# The band gap across crystals of three elements and the crystal closest to a target

We are looking among 12 crystals of three elements for one with a band gap of 5.7 eV, give or take 0.1 eV. Each candidate is calculated separately with PBE+D3 in CP2K 2026.2.

Earlier calculations provide the formation energy for every candidate, listed in the following table.

\begin{tabular}{lr}
\hline
candidate & formation energy (eV/atom) \\
\hline
LaAgO2 (R-3m) & -2.216 \\
NaAlS2 (I4\_1/amd) & -1.242 \\
AlCuTe2 (Amm2) & -0.066 \\
LiInO (P4/mmm) & -1.200 \\
Hg3Te2S (P3m1) & -0.101 \\
NaSrP (P-62m) & -0.883 \\
LiBiO3 (R-3) & -1.204 \\
Ga3AsP2 (P3m1) & -0.437 \\
GeSnO4 (C2) & -1.302 \\
Al2SiO5 (Cmcm) & -2.862 \\
MgZn5S6 (P3m1) & -1.002 \\
CuAg3I4 (P-43m) & -0.377 \\
\hline
\end{tabular}

We can use what is known for crystals of three elements. In earlier results, those with a higher formation energy mostly had a smaller band gap, so that is how we pick.

For NaAlS2, the first candidate, the band gap is 2.1 eV. Too low. We move to a lower formation energy and take Al2SiO5, with −2.862 eV/atom, which gives 5.6 eV. So Al2SiO5 does it: 5.6 eV, reached in two runs.